**Screening crystals of space group P-3m1 by elastic constant C12**

The task is to find, among 14 crystals of space group P-3m1, one whose elastic constant C12 is 27 GPa within 5 GPa. The elastic constant C12 comes from PET-OMat-S calculations in UPET, run for one candidate at a time.

Here is the volume per atom of each candidate, taken from earlier calculations:

| candidate | volume per atom (Å³) |
|---|---|
| AlGa2Co2 | 13.8 |
| Sn3SeS2 | 25.9 |
| Hf2NbCN2 | 11.7 |
| Hf5VC4 | 14.5 |
| Zr2MoN3 | 11.4 |
| In2Pd9Sn | 16.5 |
| Mg2CdBi2 | 29.7 |
| YTi2Si2 | 20.9 |
| SrCa2As2 | 31.1 |
| Ta4V6SiSn | 15.5 |
| Ni5Te8 | 21.6 |
| Ba2EuSi6 | 24.0 |
| Rb3BrCl2 | 33.8 |
| Zr2VN3 | 11.1 |

Earlier results for crystals of space group P-3m1 show that those with a larger volume per atom mostly have a lower elastic constant C12. That guides the choice of the next candidate.

I started with Hf2NbCN2 and got an elastic constant C12 of 144 GPa. That is too high, so the next pick has a larger volume per atom: Sn3SeS2, with 25.9 Å³. It gives 32 GPa. This is close enough to 27 GPa, and the search ends here after two runs.